Here is how I searched 9 crystals of space group P3m1 for a minimum direct gap of 1.4 eV, within 0.1 eV. The runs used vdW-DF-cx in SIESTA, one candidate at a time. All crystal structures come from an earlier relaxation with PBEsol.

For guidance I used the mean atomic mass, which is known for all of them:

| candidate | mean atomic mass (u) |
|---|---|
| Al4GaIn7N12 | 47.89 |
| InAlN2 | 42.45 |
| Mg8Se3S5 | 36.98 |
| Al4GaB7N12 | 17.56 |
| Al3As2P | 43.63 |
| Cd8Se3S5 | 81.03 |
| CdSnPbS3 | 89.08 |
| Pb3Te2Se | 159.30 |
| YScAlN3 | 33.81 |

For crystals of space group P3m1, earlier results show a clear trend. A higher mean atomic mass usually means a smaller minimum direct gap. So I picked candidates with that in mind.

The first candidate was Al4GaB7N12. Its minimum direct gap came out at 2.8 eV. That is too high, so I picked a crystal with a higher mean atomic mass: Cd8Se3S5, at 81.03 u. It gave 0.8 eV. A straight line through the two latest results hits the target at a mean atomic mass of about 61.99 u. The best match left is Al4GaIn7N12, at 47.89 u, and it gave 0.6 eV. That didn't follow the rule. The result for Al4GaIn7N12 moved away from the target, so more than mean atomic mass matters here. I kept going. To bring the value up, YScAlN3 with a lower mean atomic mass (33.81 u) is calculated next: 1.4 eV. That matches 1.4 eV within the tolerance. This is the one. It took four runs.